For Si5Ge6C (P3m1), we search for the biaxial strain in the (11-20) plane that gives a density of 4.14 g/cm³ within 0.01 g/cm³, calculating each setting with PBEsol in GPAW. Keep in mind that calculations are available only at -2.4, -1.6, -0.8 and 0 %, so the answer has to be one of these settings.

We start at -1.6 % and obtain 4.19 g/cm³.
So far the result is too high. Recall that stretching a crystal usually lowers its density. Following that, we try -0.8 % next and obtain 4.14 g/cm³.
The target is met within the tolerance, and the search is complete.